To find the strain along [11-20] under uniaxial stress at which the transverse strain of AlN (wurtzite) comes to -0.444 % (within 0.040 %), I ran MACE-MPA-0+D3(BJ) calculations in MACE 0.3.16. Runs were only possible at -1.5, -0.75, +0.75 and +1.5 %, so the answer is limited to those points.

The first run, at +0.75 %, gives -0.221 %.

Given that a crystal that is stretched in one direction usually shrinks across it and that the result is too high, +1.5 % is next. That run returned -0.444 %. That is within tolerance of the target, so the search stops here.